Screening films with (11-20) faces by surface energy

Which of 9 films with (11-20) faces has a surface energy of 2.910 J/m², within 0.070 J/m²? We calculate the surface energy for one candidate at a time with PET-OMat-S in UPET.

We already know the mean nearest-neighbour distances from earlier calculations. They are:

```
candidate          crystal structure    film  mean nearest-neighbour distance (Å)
GaIn2Sb2As(11-20)               P3m1   8.8 Å                               2.6808
Ga4InSb5(11-20)                  R3m   8.8 Å                               2.7007
Ti2CN(11-20)                   P-3m1   9.0 Å                               2.0520
ZnCdSe2(11-20)                   R3m   4.1 Å                               2.4605
Al3GaSb4(11-20)                  R3m  11.0 Å                               2.6805
ZrHfN2(11-20)                  P-6m2   4.8 Å                               2.0891
CdNiSe2(11-20)                   R3m   4.1 Å                               2.3461
Sr2N(11-20)                     R-3m   5.7 Å                               2.3922
NiS(11-20)                 NiAs type   5.1 Å                               2.2289
```

Earlier results on films with (11-20) faces show mean nearest-neighbour distance and surface energy moving in opposite directions in most cases. So a larger mean nearest-neighbour distance points to a lower surface energy. The first calculation, for GaIn2Sb2As(11-20), gives a surface energy of 0.379 J/m². Since the value is too low, the next candidate has a smaller mean nearest-neighbour distance. That is Ti2CN(11-20), with 2.0520 Å. Its result is 2.874 J/m². So this crystal is the one. The search took two runs.